# Biaxial strain in the (0001) plane required for a given mean nearest-neighbour distance of Al4GaInN6 (P3m1)

The aim is to find the biaxial strain in the (0001) plane at which the mean nearest-neighbour distance of Al4GaInN6 (P3m1) reaches 1.922 Å, within 0.001 Å. This is determined with PET-OMat-S calculations in UPET. Runs are available at -0.75, 0, +0.75 and +1.5 % and at no intermediate or further settings.

Starting at 0 %, the calculated value is 1.926 Å. So far the result is too high. From physics, stretching a crystal usually moves its atoms apart. Accordingly, −0.75 % was run next, and it gave 1.922 Å. This is within the tolerance, so the search ends after two runs.